Calculations with CHGNet 0.3.0, run in the chgnet package, are used to find the biaxial strain in the (100) plane that gives MgHgF4 (Cmmm) a volume per atom of 14.8 Å³ within 0.1 Å³. Calculations are possible at -1.6, -0.8, 0, +0.8 and +1.6 % and at no other settings.

The search begins at 0 %, with a result of 14.5 Å³.

As stretching a crystal usually gives it more volume, and the present result is too low, the setting +1.6 % lies on the appropriate side. Its run gives 14.8 Å³.

This is within the tolerance, and the search ends here.